## Solution: a crystal among films that contain zinc with a set band gap

The task is to find, among 11 films that contain zinc, one whose band gap is 1.871 eV to within 0.080 eV. Each candidate is calculated separately with PBEsol in GPAW. The table below lists the mean nearest-neighbour distance of every candidate, taken from earlier calculations.

| candidate | crystal structure | film | mean nearest-neighbour distance (Å) |
|---|---|---|---|
| MnZn(110) | CsCl type | 6.2 Å | 2.543 |
| KZnBi(100) | P4/nmm | 4.7 Å | 2.939 |
| CaZn2Ge2(100) | P4/nmm | 4.2 Å | 2.628 |
| Zn2TeSe(11-20) | P3m1 | 4.1 Å | 2.416 |
| NaZnAs(100) | P4/nmm | 8.2 Å | 2.644 |
| MnZnCdTe3(010) | Imm2 | 6.6 Å | 2.654 |
| ZnTe(110) | zinc blende | 8.6 Å | 2.581 |
| ZnRu2Si(110) | P4/mmm | 8.2 Å | 2.492 |
| TiZn(110) | CsCl type | 10.9 Å | 2.683 |
| BaZnSO(100) | Cmcm | 5.9 Å | 2.208 |
| MgZn4S5(100) | I-4 | 12.8 Å | 2.258 |

The choice is guided by earlier results for films that contain zinc, in which a larger mean nearest-neighbour distance mostly comes with a smaller band gap.

For the first candidate, BaZnSO(100), the calculation gives 2.009 eV.

Since the value is too high, we choose Zn2TeSe(11-20), whose mean nearest-neighbour distance is larger, at 2.416 Å. Its result is 2.739 eV.

This runs against the rule of thumb: Zn2TeSe(11-20) takes us further from the target. Other factors besides the mean nearest-neighbour distance play a part, so the search goes on. Since the value is too high, we choose ZnTe(110), whose mean nearest-neighbour distance is larger, at 2.581 Å. Its result is 1.861 eV.

Since this result lies within the tolerance, this crystal is the one sought.